At which biaxial strain in the (0001) plane does the mean nearest-neighbour distance of Ge (P6_3/mmc) reach 2.525 Å, within 0.002 Å? This is answered by calculations with RPBE in VASP. Only the settings -2.4, -1.2, 0, +1.2 and +2.4 % can be computed.

The first run, at 0 %, gives 2.511 Å.

Result so far: too low. Physical basis for the next step: stretching a crystal usually moves its atoms apart. Next setting: +1.2 %, giving 2.524 Å.

This meets the target of 2.525 Å within the tolerance. The search is complete.